Screening crystals of space group Cm for a target band gap

Among 11 crystals of space group Cm, we seek one whose band gap equals 0.309 eV within 0.050 eV, evaluating the candidates one after another with r2SCAN in VASP 6.6.1. The crystal structures used here had been relaxed beforehand with a different method, PBE. The following table collects the mean atomic mass, which is known in advance for all candidates.

```
candidate,mean atomic mass (u)
Si5Ge6Sn,57.9
Ge5Pb3,123.1
CoNi2PtSi8,49.7
SnPbTeS,121.4
YAl2In3N6,47.6
Cu2BrCl,60.6
BaPbBiSbS6,86.8
SiGe2Sn3C6,50.1
Al4Ga4P7N,38.6
Ga6AsP5,54.0
Sb4As2PNF2,72.0
```

Among crystals of space group Cm, a higher mean atomic mass has mostly gone with a smaller band gap in earlier results, which helped direct the search.

The search starts with Al4Ga4P7N, for which the band gap is 0.548 eV. The result is above the target, so Ga6AsP5, with a higher mean atomic mass of 54.0 u, is calculated next and gives 0.925 eV. Against the rule of thumb, the step to Ga6AsP5 moved the result away from the target. The mean atomic mass is therefore not all that matters, and we carry on. Since the result lies above the target, we turn to a crystal with a higher mean atomic mass, namely BaPbBiSbS6 (86.8 u), which yields 0.000 eV. The straight line through the last two points reaches the target at a mean atomic mass near 75.8 u, and Sb4As2PNF2, whose mean atomic mass of 72.0 u is closest among those left, yields 0.283 eV. This crystal therefore meets the target of 0.309 eV, which completes the search after four runs.